Calculations with SIESTA at the PBEsol+D3 level are employed to determine the biaxial strain in the (001) plane at which the minimum direct gap of Ga2In2GeO8 (C2/m) equals 1.61 eV within 0.02 eV. The crystal structures used here had previously been relaxed with r2SCAN. Because runs can be performed only at -3, -2, -1 and 0 %, the discussion that follows is confined to these settings.

Starting at 0 %, one obtains 1.42 eV.

A value that is too low at the very end of the range leaves only the settings on one side to be tried, and the search accordingly moved to -1 %, where the result was 1.52 eV.

A linear estimate based on the two latest runs gives roughly -1.9 %, and the calculation at the closest available setting, -2 %, returns 1.62 eV.

As this result falls within the tolerance around the target of 1.61 eV, the search stopped at this point.